**Determination of the biaxial strain in the (0001) plane at which TiSnSeS3 (P3m1) attains a target mean nearest-neighbour distance**

For TiSnSeS3 (P3m1), the biaxial strain in the (0001) plane giving a mean nearest-neighbour distance of 2.537 Å, with a tolerance of 0.001 Å, was searched for. The calculations were carried out at the PBE+D3(BJ) level using the unnamed plane-wave code. Runs are available at 0, +0.8, +1.6 and +2.4 % only.

The first run, at 0 %, gave 2.517 Å.

A value that is too low has been obtained up to this point. Since stretching a crystal usually moves its atoms apart, the setting +1.6 % is selected next, and the result is 2.530 Å.

A linear estimate from the two most recent runs gives about +2.46 %. Since +2.4 % is the nearest available setting, it was used. The result was 2.537 Å.

The tolerance is met, and the search is concluded with three runs in total.